# A target band gap among crystals that contain niobium

The task: find, among 11 crystals that contain niobium, a crystal whose band gap is 5.692 eV within 0.200 eV. We run DD-RSH-CAM in the unnamed plane-wave code, one candidate at a time. We used structures already relaxed with r2SCAN and did not relax them again.

Listed below is the known mean atomic mass for each of the candidates.

| candidate | structure | mean atomic mass (u) |
|---|---|---|
| BaSrCa2Nb2O9 | P-3m1 | 42.3 |
| Ba2SrCaNb2O9 | P-3m1 | 48.8 |
| SrCa3Nb2O9 | P-3m1 | 35.8 |
| NbGaBr6 | R-3 | 80.3 |
| NbGaCl6 | R-3 | 46.9 |
| Ba3SrNb2O9 | P-3m1 | 55.3 |
| NbInO4 | C2/m | 45.3 |
| NbGaF6 | R-3 | 34.6 |
| LuNbO4 | C2/m | 55.3 |
| NbAlO4 | C2/m | 30.6 |
| NbGaO4 | C2/m | 37.8 |

We can use what is known for crystals that contain niobium. In earlier results, those with a higher mean atomic mass mostly had a smaller band gap, so that is how we pick.

1. The first candidate is BaSrCa2Nb2O9, and its band gap comes out as 6.157 eV.
2. Too high, which points to a higher mean atomic mass. NbInO4, at 45.3 u, gives 6.484 eV.
3. Against the rule of thumb, NbInO4 landed further from the target. The mean atomic mass clearly is not the whole story, so we keep going. Since that is too high, we choose Ba2SrCaNb2O9, with a higher mean atomic mass of 48.8 u, and obtain 5.750 eV.

This is the crystal we were after, found after three runs.